This search targets a mean nearest-neighbour distance of 1.8957 Å, within 0.0006 Å, for SiC (zinc blende). The variable is the biaxial strain in the (001) plane, and PBEsol calculations in VASP 6.6.1 supply each value. We restrict the runs to 0, +0.5, +1 and +1.5 %, and no intermediate settings are computed.

The first run, at 0 %, gives 1.8876 Å. The search now has a value that is too low. Because stretching a crystal usually moves its atoms apart, it turns to +0.5 %, and this run produces 1.8916 Å. A linear estimate places the target at about +1.01 %. Taking the nearest available setting, +1 %, we obtain 1.8957 Å. This meets the target of 1.8957 Å within the tolerance, so no further runs are needed.